### Crystals that contain molybdenum: looking for a chosen mean nearest-neighbour distance

The aim is to find, among 16 crystals that contain molybdenum, one whose mean nearest-neighbour distance is 1.88 Å to within 0.03 Å. Each candidate is calculated in turn with PET-OMat-S+D3(BJ), using UPET. The table below lists the mean atomic mass of each candidate, which is already known.

```
candidate	mean atomic mass (u)
TaMo3Se3S5 (P3m1)	72.17
WMo2Se2S4 (Cm)	73.55
WMoTeSe3 (Pmn2_1)	107.38
W3MoTe2Se4S2 (Pm)	106.89
Mo2SeS3 (P2_1/m)	61.18
Mo2TeS3 (Cm)	69.28
MoS2 (P6_3/mmc)	53.36
W2Mo2SeS7 (Cm)	71.91
MoSe2 (R3m)	84.63
WMoSeS3 (Cm)	75.82
WMo3Se2S6 (P3m1)	68.50
WMoSe3S (P2_1/m)	91.46
HfMoO5 (Pm)	50.63
W2Mo2Te3S5 (Cm)	91.89
Al6MoO12 (R-3)	23.68
MoSeS (Cm)	68.99
```

To pick the next candidate, it helps that in earlier results for crystals that contain molybdenum, those with a higher mean atomic mass mostly had a larger mean nearest-neighbour distance.

The first candidate is MoS2, and its mean nearest-neighbour distance comes out as 2.40 Å.

The result is too high, so the next mean atomic mass should be lower. Al6MoO12 has 23.68 u. It gives 1.87 Å.

So this is the one, and no further candidates need checking.